Calculations with PBEsol in GPAW are used to find the pressure that brings the mean nearest-neighbour distance of NaYGe2O6 (P4/mmm) to 1.96 Å, within 0.01 Å. Calculations are available only at the following settings: 0, 4, 8 and 16 GPa.

The search begins at 0 GPa, with a result of 2.01 Å. The value so far is too high. Since pressure usually brings the atoms closer together, the next run uses 4 GPa, which gives 2.00 Å. A linear estimate from the last two runs points to about 20.0 GPa. The closest setting available is 16 GPa, which gives 1.96 Å. The target of 1.96 Å is thus met within the tolerance, and the search stops here.